Selection of films that contain manganese by maximum atomic spin moment

Among 9 films that contain manganese, one is sought whose maximum atomic spin moment lies within 0.030 μB of 3.048 μB. Candidates are calculated one after the other, using RPBE in SIESTA 5.4.2. Structures were relaxed beforehand with PBEsol.

Earlier calculations provide these values of the density of states near the Fermi level:

```
candidate	crystal structure	film	DOS within 0.2 eV of the Fermi level (states/eV per atom)
Mn2FeSn(100)	Ama2	4.2 Å	0.93
Mn3Sn(0001)	P6_3/mmc	8.5 Å	0.98
Mn2Sb(100)	P4/nmm	7.7 Å	0.90
Mn2Fe2Co(100)	C2/m	5.7 Å	1.23
MnInNi2(110)	Heusler	4.2 Å	0.66
Mn2Fe3(001)	Fmmm	9.9 Å	1.34
MnNi2Sn(110)	Heusler	8.4 Å	0.61
MnFePdSi(110)	F-43m	4.1 Å	0.80
Mn2CdSi(110)	P4/mmm	3.9 Å	0.72
```

Earlier results for films that contain manganese show that a higher density of states near the Fermi level mostly goes with a smaller maximum atomic spin moment. This guides the choice of candidates.

Starting with Mn2Fe3(001) gives 2.384 μB. Too low. Mn3Sn(0001) is chosen next for its lower density of states near the Fermi level of 0.98 states/eV per atom. The result is 3.039 μB. The search ends with this crystal, after two runs. Its result is within the tolerance.